Matching a target minimum direct gap within a set of crystals that contain scandium

Using PBEsol in the unnamed code, we went through 13 crystals that contain scandium one candidate at a time, looking for one with a minimum direct gap of 0.808 eV, within 0.100 eV. The following table collects the formation energy for each candidate, as obtained in earlier calculations.

| candidate | formation energy (eV/atom) |
|---|---|
| ScAlN2 (I-42d) | −1.50 |
| YSc2AlO6 (P-6m2) | −3.28 |
| SrSc2HfO6 (Imm2) | −3.40 |
| Sc2Ga2SbN5 (I-4m2) | −0.64 |
| ScAlO3 (R3c) | −3.32 |
| ScTaPb2O6 (Amm2) | −2.41 |
| Sc2GaInN4 (P2_1/m) | −0.97 |
| Sc2AlIn2N5 (Cm) | −0.93 |
| Sr2ScNbO6 (Fm-3m) | −3.20 |
| ScAlIn2O6 (R3) | −2.44 |
| ScAlGa4In2Se12 (P1) | −0.63 |
| ScAuO2 (P6_3/mmc) | −2.26 |
| YScCO (P6_3mc) | −1.86 |

Among crystals that contain scandium, a higher formation energy has mostly gone together with a smaller minimum direct gap in earlier results. This trend guides which candidate we try next.

First in line is ScAlN2. Its minimum direct gap is 2.647 eV.

The value lies above the target, so we move to ScAlGa4In2Se12, whose higher formation energy of −0.63 eV/atom should help. It gives 0.842 eV.

This is close enough to 0.808 eV to satisfy the tolerance, and we take this crystal as the result.